Goal: an ionisation energy of 6.171 eV, within 0.100 eV. Candidates: 17 films that contain lanthanum. Method: PBE in CP2K 2026.2, one candidate per run. The structures used here come from an earlier relaxation with PBEsol.

Each candidate's band gap has been calculated before. The values are listed below.

\begin{tabular}{lrrr}
\hline
candidate & crystal structure & film & band gap (eV) \\
\hline
La2O3(11-20) & P-3m1 & 3.9 Å & 2.742 \\
LaAgSO(100) & P4/nmm & 8.1 Å & 1.292 \\
LaLuO3(001) & Pnma & 11.6 Å & 2.995 \\
LaB6(111) & Pm-3m & 4.8 Å & 0.162 \\
La2ScAlO6(11-20) & R-3 & 8.3 Å & 3.560 \\
LaScO3(001) & Pnma & 5.6 Å & 3.438 \\
LaYO3(010) & C2/m & 5.7 Å & 2.366 \\
La2SeO2(11-20) & P-3m1 & 4.0 Å & 2.491 \\
LaTaSi2O8(100) & I-4m2 & 10.3 Å & 3.025 \\
La3YO6(11-20) & P3m1 & 3.8 Å & 2.777 \\
LaCl3(0001) & P6\_3/m & 4.3 Å & 5.201 \\
LaYV2O8(100) & I-4m2 & 3.6 Å & 3.313 \\
KLaC2O6(010) & C2/m & 10.1 Å & 3.873 \\
LaTaO4(001) & P2\_1/c & 7.6 Å & 4.069 \\
La2MgTiO6(010) & P2\_1/c & 5.6 Å & 3.312 \\
KLaTi2O6(100) & I-42m & 8.2 Å & 2.326 \\
LaY3O6(010) & Cm & 3.7 Å & 2.759 \\
\hline
\end{tabular}

Among films that contain lanthanum, earlier results link band gap and ionisation energy: those with a larger band gap mostly have a higher ionisation energy. This helps us pick. For KLaTi2O6(100), the first candidate, the ionisation energy is 6.057 eV. The result is below the target. Next: a crystal with a larger band gap, namely La2SeO2(11-20) (2.491 eV). Result: 4.402 eV. The result for La2SeO2(11-20) moved away from the target. This goes against the rule of thumb. So band gap is not all that counts. The search goes on. Since the result is too low, we choose a crystal with a larger band gap. This is KLaC2O6(010), at 3.873 eV. Its result is 6.119 eV. This is the crystal we wanted. It took three runs.